## Finding the strain along [010] under uniaxial stress that gives MgHfSi2O7 (C2) the wanted uniaxial stress

The question here is what strain along [010] under uniaxial stress brings the uniaxial stress of MgHfSi2O7 (C2) to -4.66 GPa, to within 0.50 GPa. Calculations with MACE-MPA-0 in MACE answer it. The settings we could run are -3, -1.5, +1.5 and +3 %. Nothing in between was computed.

Starting point +3 %, result 4.78 GPa. The value so far is too high. Since more stretching needs more tensile stress, the next run goes to -1.5 %, which gives -2.36 GPa. A linear estimate gives about -2.9 %. The closest available setting is -3 %, with -4.77 GPa. Close enough to the target of -4.66 GPa. Done after three runs.

Here are all the runs described above, in the order they were made.

| strain (%) | uniaxial stress (GPa) |
|---|---|
| 3 | 4.78 |
| -1.5 | -2.36 |
| -3 | -4.77 |